### Choosing the pressure that gives PtSn (NiAs type) a target Grüneisen parameter

We want the pressure that brings the Grüneisen parameter of PtSn (NiAs type) to 1.85, with a tolerance of 0.01. To find it, we run calculations with PBEsol in VASP at several settings. Only the settings 0, 2, 4 and 6 GPa are open to us, so we work with these.

As a starting point we take 0 GPa, which gives 2.03. We began at one end of the range and got a value above the target. The search can only continue in one direction now. Trying 2 GPa gives 1.96. A straight line through the last two runs reaches the target at about 5.1 GPa. The nearest available setting is 6 GPa, and it gives 1.85. The result falls within the tolerance, so the search is finished after three runs.

All of the runs so far are collected in the following table, listed in the order they were made.

```
pressure (GPa)  Grüneisen parameter at 300 K
0                                       2.03
2                                       1.96
6                                       1.85
```